Finding the pressure at which ZrHf2Pb3O9 (P4/mmm) reaches a target lattice parameter c

At which pressure does the lattice parameter c of ZrHf2Pb3O9 (P4/mmm) come to 12.1674 Å, within 0.0100 Å? This is determined with LDA in VASP. Computations were restricted to 0, 2.5, 5 and 10 GPa.

Starting at 0 GPa, the result is 12.2716 Å. The current value is too high, and pressure usually shortens the lattice parameters. Accordingly, 2.5 GPa is tried next and yields 12.2190 Å.

A straight line through the last two runs reaches the target at about 5.0 GPa. The nearest available setting, 5 GPa, gives 12.1701 Å. This lies within tolerance, so the search stops after three runs.